The search concerns 15 crystals that contain silicon, and the goal is a minimum direct gap of 6.5 eV, within 0.2 eV. With SCAN in VASP, the candidates are calculated one at a time. The crystal structures had been relaxed beforehand with r2SCAN.

As a guide, the known mean atomic mass of each candidate is collected in the table that follows.

```
candidate           mean atomic mass (u)
Li2HgSiTe4 (I-42m)                    94
Zr2HfSiO8 (Cm)                        43
TiSiO4 (C2/m)                         23
Si3GeO8 (P312)                        24
Si3Ge (P2_1/m)                        39
SiGeO4 (P321)                         27
GeSiC2 (P-4m2)                        31
SnSiO4 (P-3m1)                        35
SiGeO4 (Ima2)                         27
SiGeO4 (C222_1)                       27
HfSiO4 (Ima2)                         45
Si3Ge (C2/m)                          39
Si3Sn (C2/m)                          51
SiO2 (rutile)                         20
SnSiO4 (Ima2)                         35
```

Among crystals that contain silicon, a higher mean atomic mass has mostly gone together with a smaller minimum direct gap in earlier results, and the search makes use of this.

The first candidate is Li2HgSiTe4, whose minimum direct gap comes out at 1.0 eV. Below the target as it is, this result calls for a crystal with a lower mean atomic mass. The choice falls on Zr2HfSiO8, with 43 u, which gives 4.1 eV. Since the value falls short of the target, the search moves to SiO2, whose mean atomic mass of 20 u is lower. Its result is 6.4 eV. Since this falls within the tolerance, the search is complete and this crystal is the answer.